We determine the thickness of a film with (101) faces at which the work function of Hf2Ga (I4/mcm) reaches 3.887 eV, within 0.010 eV, using PBE calculations in CP2K 2026.2. Calculations are available only at 4.2, 6.2, 8.3 and 10.4 Å.

A first run at 8.3 Å returns 3.686 eV. With the value too low and only one point available, the direction is unclear. A second run at 4.2 Å gives 3.889 eV. With this, the search for 3.887 eV is complete after two runs.